**A survey of crystals that contain vanadium in pursuit of a target maximum zone-centre phonon frequency without LO shift**

Among 10 crystals that contain vanadium, the search is for a crystal with a maximum zone-centre phonon frequency without LO shift of 329.35 cm⁻¹, allowing 20.00 cm⁻¹. Each candidate's maximum zone-centre phonon frequency without LO shift is computed in turn with r2SCAN in VASP. Earlier calculations provide the volume per atom of each candidate, as listed below.

```
candidate  structure  volume per atom (Å³)
VRh        CsCl type                 13.98
V3Pb           Pm-3n                 15.59
VC           WC type                  9.29
VGa             Cmcm                 13.94
VW              Cmmm                 14.66
TiVCN         P4/mmm                  9.26
NbV3C4         Pm-3m                  9.61
VSe          WC type                 15.45
VAlFe2       Heusler                 11.32
VMo             Cmmm                 14.45
```

Earlier results for crystals that contain vanadium show that those with a larger volume per atom mostly have a lower maximum zone-centre phonon frequency without LO shift, and this guides the choice among the candidates.

The first candidate is VSe, whose maximum zone-centre phonon frequency without LO shift comes out as 302.62 cm⁻¹. With the value below the target, VW is chosen for its smaller volume per atom of 14.66 Å³. Its result is 276.39 cm⁻¹. Contrary to expectation, VW lies further from the target. The volume per atom alone does not decide the outcome, and the search goes on. Since the value is too low, the next candidate should have a smaller volume per atom. VGa, with 13.94 Å³, gives 318.66 cm⁻¹. This crystal is therefore the one sought, and the search ends here.